Calculations with HSE06 in VASP 6.6.1, one candidate at a time, look for a minimum direct gap of 3.202 eV within 0.200 eV among 11 crystals of four elements. Geometries come from a relaxation with r2SCAN. Each candidate with its mean atomic mass, known beforehand:

```
candidate           mean atomic mass (u)
LuGaIn2O6 (P-6m2)                     57
NbPbNO2 (P4/mmm)                      69
BaCaZr2O6 (P4/mmm)                    46
Li2Cu2TeSe (P4mm)                     58
Sr2ScTaO6 (P4/mmm)                    50
Al2GaInSb4 (Cm)                       91
YScGaN3 (Imm2)                        41
TiCd2SnO6 (R3)                        49
KScZr2O6 (Amm2)                       36
TaNb2VO10 (Amm2)                      41
SrZrAl2O6 (R32)                       33
```

The search is guided by earlier results for crystals of four elements: where the mean atomic mass is higher, the minimum direct gap is mostly smaller.

1. Candidate 1 is TiCd2SnO6, with a minimum direct gap of 3.943 eV.
2. The value is above the target, so the next candidate has a higher mean atomic mass. This is LuGaIn2O6 (57 u), which gives 3.273 eV.

This crystal is the one looked for, and the search ends here.